Using PET-OMat-S in UPET, we looked for the biaxial strain in the (001) plane at which the volume per atom of Al2RhIr (P4/mmm) comes to 13.9 Å³, allowing a deviation of 0.1 Å³. Calculations are available only at -1, 0, +1 and +2 %, so the answer is limited to these settings.

At -1 %, the starting point, the result is 13.5 Å³. It is known that stretching a crystal usually gives it more volume. As the value so far is too low, the search turned to +1 %, where the result was 13.7 Å³. That step went the right way but not far enough, so we moved further to +2 %, which gives 13.9 Å³. That is close enough to the target, 13.9 Å³, and the search stops here after three runs.

All of these runs are collected in the following table in the order in which they were carried out.

```
strain (%)  volume per atom (Å³)
-1                          13.5
1                           13.7
2                           13.9
```